**Choosing the biaxial strain in the (100) plane that gives Ca2SiO4 (I4/mmm) a wanted minimum optical phonon frequency**

The task is to find the biaxial strain in the (100) plane that gives Ca2SiO4 (I4/mmm) a minimum optical phonon frequency of 196.1 cm⁻¹. The result may differ from the target by 0.8 cm⁻¹. Each run uses r2SCAN in the unnamed code. The only settings that can be computed are -1, 0, +1 and +2 %.

At 0 %, the first run gives 202.1 cm⁻¹. The value so far is too high. The direction of change is not yet known. A run at +1 % is made to find it. It gives 196.1 cm⁻¹. This is within the tolerance of the target. The search stops here.